The strain along [001] under uniaxial stress is sought at which the volume per atom of Na2SrGeS4 (I-42m) comes to 24.046 Å³, to within 0.040 Å³. Runs use MACE-MPA-0 with MACE. Calculations are available only at -3, -1.5, 0, +1.5 and +3 %.

At +3 %, the starting point, the result is 24.743 Å³.

So far the value is too high. It is known that stretching a crystal usually gives it more volume. Accordingly +1.5 % is tried next and yields 24.594 Å³.

A linear estimate through the last two points gives about −4.0 %, so the next run is at −3 %. It yields 24.033 Å³.

With this run the target of 24.046 Å³ is reached within the tolerance, after three runs in all.